Using AM05 in SIESTA, I calculate the density of 8 crystals of four elements one by one until one comes to 3.23 g/cm³, within 0.20 g/cm³.

For each candidate I already have the mean atomic mass, shown in the table below.

\begin{tabular}{lrr}
\hline
candidate & structure & mean atomic mass (u) \\
\hline
Sc6In2CN & Fm-3m & 52.54 \\
Sc2RuBiO6 & R3 & 49.60 \\
TaVRuW & F-43m & 129.20 \\
TiSnPb2O6 & P4/mmm & 67.70 \\
K2FeCuH6 & P4/mmm & 20.36 \\
Sc2GaInO6 & R-3 & 37.04 \\
CdCu2SnSe4 & I-42m & 84.26 \\
TiTaSiGe & Pmm2 & 82.38 \\
\hline
\end{tabular}

In earlier results for crystals of four elements, the mean atomic mass and the density mostly rise together: a higher mean atomic mass usually means a higher density. I let this guide the search.

My first calculation is for TiSnPb2O6, which gives 8.65 g/cm³. I need a lower value, so I go to a crystal with a lower mean atomic mass. For K2FeCuH6, with 20.36 u, I get 3.13 g/cm³. This is the crystal I was after, which ends the search.